### Si2GeN4 (Pm): setting the transverse strain by strain along [010] under uniaxial stress

For Si2GeN4 (Pm), the transverse strain depends on strain along [010] under uniaxial stress. Which value gives 0.23 %, within 0.04 %? PET-OMAD-S calculations in UPET 0.3.1 decide. Only a limited set of settings is available. It consists of -2, -1, +1 and +2 %.

At +1 %, the first run gives -0.20 %. Here the result is too low. It is known that a crystal that is stretched in one direction usually shrinks across it. Following this, we try -1 %. It yields 0.21 %. Close enough. The target of 0.23 % is reached, and the search ends after two runs.